# Finding the biaxial strain in the (0001) plane that gives Ti5C2N3 (R-3m) a target in-plane stress

The question here is at which biaxial strain in the (0001) plane the in-plane stress of Ti5C2N3 (R-3m) reaches -9.544 GPa, within 0.900 GPa, and we answer it with GFN1-xTB calculations in tblite 0.8.0. The settings open to us are -2, -1, +1 and +2 %, and no runs are possible in between.

The first run, at -1 %, gives -4.544 GPa.

Our current value is too high. Physics points the way here: more stretching needs more tensile stress. Following that, we moved to -2 % and obtained -9.411 GPa. With that, the result sits within the tolerance of the target, and the search closes after two runs.